Among 11 crystals of space group I4/mcm, the search is for a crystal with a mean nearest-neighbour distance of 1.9962 Å, within 0.0400 Å, and the candidates are taken one by one and calculated with PBE using VASP.

Each candidate's mean atomic mass is available beforehand and is given in the following table.

| candidate | mean atomic mass (u) |
|---|---|
| LuAlO3 | 50.0 |
| PbTiO3 | 60.6 |
| Tl2Pt | 201.3 |
| KAgF3 | 40.8 |
| TlSe | 141.7 |
| InS | 73.4 |
| LaAlO3 | 42.8 |
| CaMnO3 | 28.6 |
| GaTlSe2 | 108.0 |
| Hf2Si | 128.4 |
| NaInTe2 | 98.3 |

Previous results for crystals of space group I4/mcm suggest a common trend: where the mean atomic mass is higher, the mean nearest-neighbour distance is mostly larger as well, and the search draws on this.

The first candidate is PbTiO3, and its mean nearest-neighbour distance is calculated to be 2.1324 Å. The result lies above the target, so the next candidate should have a lower mean atomic mass. This is LaAlO3, whose mean atomic mass is 42.8 u, and it yields 2.0421 Å. Drawing a straight line through the two most recent results places the target near a mean atomic mass of 33.8 u, so CaMnO3, the closest of those left at 28.6 u, is calculated next and yields 2.0020 Å. This is accordingly the crystal that the search set out to find.